The task is to find the biaxial strain in the (001) plane at which BaPd2As2 (I4/mmm) has a density of 7.851 g/cm³, to within 0.010 g/cm³. The calculations use PBEsol in GPAW. Calculations are available only at the following settings: 0, +1.2, +2.4 and +3.6 %.

The first run, at 0 %, gives 8.007 g/cm³. The value so far is too high. Since stretching a crystal usually lowers its density, the next setting to try is +1.2 %, which gives 7.927 g/cm³. The last two results, joined by a straight line, reach the target at about +2.3 %. Taking the nearest available setting, +2.4 %, gives 7.846 g/cm³. This is within the tolerance, so the search ends here.